This search asks which of 14 crystals of space group P3m1 reaches a volume per atom of 16.8 Å³, within 0.7 Å³. The volume per atom is computed for a single candidate at each step, with PBE in VASP. For every candidate, the mean atomic mass is already known and listed here.

```
candidate    mean atomic mass (u)
Mg6TeSe2S3                  43.96
LaLuO3                      72.38
InCoAu2Bi                  155.33
YAl3N4                      28.23
TiTaAl2                     70.70
Mg3Zn2CdSe6                 65.83
Al2Ga4SbN5                  43.72
TaCr4CN4                    45.70
Cd4Hg2TeS5                  94.89
La2MgAu2Sn                 135.80
Co10NiPd                    62.87
AlWAsC                      74.44
MgCdTeS                     74.09
ZnCdHgS3                    79.09
```

For crystals of space group P3m1, earlier results suggest a simple guide: a higher mean atomic mass usually comes with a larger volume per atom.

1. First up is Co10NiPd. Its volume per atom is 11.3 Å³.
2. That is too low, so the next candidate should have a higher mean atomic mass: ZnCdHgS3, with 79.09 u. It gives 24.3 Å³.
3. Linear estimate from the last two results: a mean atomic mass of about 69.73 u. The nearest remaining candidate is TiTaAl2, with 70.70 u, and it gives 17.2 Å³.

That meets the target of 16.8 Å³, and this crystal is the one we were after.